At what thickness of a hydrogen-capped film with (110) faces does the ionisation energy of Ge (diamond) come to 4.26 eV, within 0.03 eV? Calculations with AM05 in SIESTA 5.4.2 answer this. Before these calculations, all structures were relaxed with PBE. The available settings are limited to 4.1, 6.1, 8.1 and 10.2 Å.

Our first try is at 4.1 Å, which gives 4.84 eV. The first run already used a setting at one end of the range, and its result came out too high. That leaves only the settings on one side, so the next run uses 8.1 Å, which gives 4.35 eV. The last step went the right way but not far enough, so we go on to 10.2 Å. It gives 4.26 eV. This lies within the tolerance around the target of 4.26 eV, and the search stops after three runs.